We want a crystal with an effective electron mass of 0.360 mₑ, give or take 0.010 mₑ, from a set of 9 crystals that contain hafnium. Each candidate gets its own LDA calculation in ABINIT.

Here is the band gap of each candidate, from earlier calculations.

\begin{tabular}{lrr}
\hline
candidate & structure & band gap (eV) \\
\hline
SrHfS3 & cubic perovskite & 0.4 \\
ZrHf3O8 & P2/m & 3.8 \\
HfPbO3 & cubic perovskite & 2.4 \\
HfGeO4 & Cmmm & 1.7 \\
BaHf2PbO6 & I4mm & 3.5 \\
HfSi2SnO8 & Cmmm & 3.1 \\
BaSrHfTiO6 & Pmm2 & 2.5 \\
Ba2ZrHfO6 & P4/mmm & 3.4 \\
SrHf2PbO6 & Fm-3m & 3.2 \\
\hline
\end{tabular}

In earlier results for crystals that contain hafnium, the effective electron mass was mostly larger where the band gap was larger. This helps decide which candidate to try.

We start with BaHf2PbO6 and get 0.402 mₑ.

That is too high, so next is a crystal with a smaller band gap. This is SrHf2PbO6, at 3.2 eV, and it gives 0.356 mₑ.

This is the crystal we were looking for, so the search stops here.